The effective electron mass of crystals that contain oxygen and a search for a target value

This part looks for a crystal among 13 crystals that contain oxygen whose effective electron mass is 0.82 mₑ, with a tolerance of 0.03 mₑ. Candidates are calculated one after the other with LDA, using FLEUR MaX-R8.1. For the relaxation of the crystal structures, r2SCAN was used, a different method from the one behind these values. From previous calculations, the minimum direct gap is known for all of the candidates. These values are collected in the table.

| candidate | minimum direct gap (eV) |
|---|---|
| LaLuSc2O6 (P-3m1) | 3.0 |
| Hf3SnO8 (Pm-3m) | 0.3 |
| ZrHf3O8 (P-42m) | 4.4 |
| MgZn4O5 (R-3m) | 1.4 |
| Mg4ZnHgO6 (P-3m1) | 1.2 |
| BaO (rock salt) | 1.9 |
| BaTiO3 (cubic perovskite) | 1.8 |
| TiO2 (fluorite) | 1.7 |
| ThO2 (fluorite) | 4.4 |
| KLaHf2O6 (P4/mmm) | 3.5 |
| La2YAl3O9 (P-3m1) | 3.4 |
| ZrHf3O8 (Pm-3m) | 3.3 |
| Sr2ScNbO6 (Fm-3m) | 2.7 |

For crystals that contain oxygen, previous calculations suggest that a larger minimum direct gap usually goes together with a larger effective electron mass. The search made use of this trend.

For the first candidate, ThO2, the calculated effective electron mass is 1.58 mₑ. The value is too high. The next choice is therefore TiO2, which has a smaller minimum direct gap of 1.7 eV, and its result is 0.77 mₑ. The last two results give a straight line. The target lies at a minimum direct gap of about 1.9 eV. Of the candidates left, BaO is closest (1.9 eV). It gives 0.50 mₑ. Here the rule of thumb fails, because the result for BaO moved away from the target. The minimum direct gap alone does not decide the outcome, so the search continues. Since the result is below the target, a crystal with a larger minimum direct gap is chosen next. This is ZrHf3O8 (Pm-3m), whose minimum direct gap is 3.3 eV, and it gives 0.83 mₑ. Since this lies within the tolerance, this crystal is the one being searched for.